At which thickness of a hydrogen-capped film with (111) faces does the electron affinity of Ge (diamond) reach 3.412 eV, within 0.006 eV? LDA calculations in CP2K are used to find out. Runs are available only at 6.6, 9.9, 13.1 and 16.4 Å.

Run 1 at 9.9 Å: 3.379 eV. The result is below the target. To learn the direction, a run at 6.6 Å follows, which gives 3.298 eV. The direction was wrong. A run at 13.1 Å, on the opposite side, gives 3.409 eV. The value falls inside the tolerance, and the search ends here.